Screening crystals that contain palladium by Fermi velocity

The question now is which of 11 crystals that contain palladium has a Fermi velocity of 8.1 ×10⁵ m/s, to within 0.2 ×10⁵ m/s. I calculate the Fermi velocity with PW91 in GPAW, one candidate at a time.

Earlier calculations give me the volume per atom for each candidate, as follows.

| candidate | structure | volume per atom (Å³) |
|---|---|---|
| PdPtSi | half-Heusler | 15.78 |
| NiPdPtRu | Pmmm | 13.98 |
| AuPdSnSb | P3m1 | 22.46 |
| PdTe2 | CdI2 type | 25.12 |
| TiPd | CsCl type | 15.99 |
| InAuPdSb | P3m1 | 22.03 |
| Al2Pd | antifluorite | 17.51 |
| FeNiPdPt | Pmmm | 13.70 |
| AgPdSnSb | P3m1 | 22.61 |
| NiPdSi | half-Heusler | 14.22 |
| PdRu | P4/mmm | 14.50 |

I rely on a pattern seen earlier for crystals that contain palladium: those with a larger volume per atom mostly show a higher Fermi velocity. The first candidate is TiPd. It gives 3.5 ×10⁵ m/s. The value falls short, so I look for a larger volume per atom and pick AgPdSnSb, at 22.61 Å³. Its result is 8.1 ×10⁵ m/s. This is close enough to the target of 8.1 ×10⁵ m/s, so I stop here with this crystal after two runs.